Sought: the share of Ga replaced by Gd that gives Ga2O3 (C2/m) a density of 8.28 g/cm³ ± 0.10 g/cm³. Method: SevenNet-0. Program: SevenNet 0.13.0. Calculations are available only at 0, 25, 50 and 100 %.

The search begins at 25 % with a result of 5.93 g/cm³.

Below target, direction unknown. A second run at 100 % gives 8.32 g/cm³. The deviation from the target 8.28 g/cm³ is within the tolerance, so the search stops here.